This section finds the pressure that gives CdS (wurtzite) a volume per atom of 24.8 Å³, within 0.1 Å³. All runs used PBE+D4 as implemented in VASP 6.6.1. Only 0, 1, 2 and 4 GPa are available as settings for the runs.

The first run, at 0 GPa, gives 25.2 Å³. The current result is too high. Because pressure lowers the volume per atom, the search moved to 1 GPa, which gave 24.8 Å³. The search stops here, since the result matches 24.8 Å³ within the tolerance.